We sought, among 12 crystals that contain hafnium, a crystal with an effective electron mass of 0.421 mₑ, within 0.030 mₑ. The effective electron mass was calculated for one candidate at a time with PBEsol in Quantum ESPRESSO 7.5.

The table below gives the band gap of each candidate, taken from earlier calculations.

```
candidate      structure  band gap (eV)
Zr2Hf3O10         I4/mmm            3.5
HfSi2O6               C2            5.1
Hf2SnPb3O9          P4mm            2.3
ZrHfSn2O8            P-1            2.6
Hf2SiGeO8            I-4            4.6
HfIn2GeO7             Cm            2.5
HfZn2SiO6             R3            3.5
ZrHf3O8               Cm            4.3
CsRbHfF6            P3m1            7.3
Hf2TiSnPb4O12       I4mm            2.3
Zr3HfO8            P-43m            4.1
HfZnO3               R3c            3.6
```

The choice of the next candidate draws on earlier results for crystals that contain hafnium, in which a larger band gap was mostly accompanied by a larger effective electron mass.

1. We began with Hf2TiSnPb4O12, obtaining an effective electron mass of 0.309 mₑ.
2. Since the result is too low, a candidate with a larger band gap was selected, namely HfIn2GeO7 (2.5 eV), which gives 0.364 mₑ.
3. The value lies below the target. The next candidate, Zr2Hf3O10, has a larger band gap of 3.5 eV and yields 0.962 mₑ.
4. A straight line through the last two results puts the target at a band gap of about 2.6 eV. Of the remaining candidates, ZrHfSn2O8 comes closest (2.6 eV), and it gives 0.404 mₑ.

Its value matches the target of 0.421 mₑ within the tolerance, so this is the crystal being looked for.